Crystals that contain oxygen selected by band gap

This section identifies which of 11 crystals that contain oxygen has a band gap of 1.34 eV, within 0.10 eV. The band gap is calculated for one candidate at a time with PBE in ABINIT 10.8.3.

The formation energy of every candidate is known from earlier calculations and is given in the following table.

```
candidate   structure  formation energy (eV/atom)
SrSn2PbO6       I-42m                     -1.7313
Sr2PtSO6         I4/m                     -1.4850
Mg2ZnO3          Immm                     -2.2105
Sr2RuSnO6        I4/m                     -1.9217
LuGaO3           C2/m                     -2.5463
HfO2         fluorite                     -3.3893
TaNbO5         Pmc2_1                     -2.6956
BaSrCuO3         C2/m                     -1.9987
K3LiCr2O8       P-3m1                     -2.0322
CdMoSiO6         P312                     -1.9216
Ba3ZrTi2O9       Amm2                     -3.1295
```

The choice of candidates rests on a trend seen in earlier results for crystals that contain oxygen, where a higher formation energy mostly comes with a smaller band gap. For the first candidate, TaNbO5, the calculation gives 2.73 eV. As the result exceeds the target, the next candidate has a higher formation energy. This is K3LiCr2O8, at -2.0322 eV/atom, which gives 2.96 eV. For K3LiCr2O8, the value departs from the target rather than approaching it. The formation energy thus accounts for only part of the variation, and further candidates are needed. Since the result is too high, Sr2PtSO6 is chosen next for its higher formation energy (-1.4850 eV/atom). Its calculation yields 1.39 eV. This crystal is therefore the one sought, and the search ends.